Using PBEsol in GPAW 26.7.0, the share of Cl replaced by Br was adjusted from run to run to bring the band gap of Cs2InAgCl6 (Fm-3m) to 0.79 eV, within 0.04 eV. The available settings are limited to 0, 16.7, 50 and 100 %.

The search begins at 16.7 %, which yields 0.58 eV. As the result falls short of the target and one run cannot indicate the way to go, a further calculation is done at 50 %, with a result of 0.30 eV. That moved away from the target. Going the other way, to 0 %, yields 0.77 eV. The result falls within the tolerance, which completes the search.